The lattice parameter a of GaTlSeS (P-6m2) depends on the share of Ga replaced by Pb. The setting at which it reaches 3.9330 Å, within 0.0050 Å, is located here by calculations with rVV10 in the unnamed plane-wave code. Only the settings 0, 5.56, 12.5 and 25 % are accessible to calculation.

The initial run is made at 5.56 %. It gives 3.9620 Å. The value exceeds the target. One run alone does not indicate the direction of change, so a further run follows at 25 %, giving 4.0412 Å. The last step was in the wrong direction. A run on the opposite side, at 0 %, gives 3.9317 Å. The deviation from the target is within the tolerance, and the search ends here. Interpolated between the runs, the exact target of 3.9330 Å lies at approximately 0.24 %.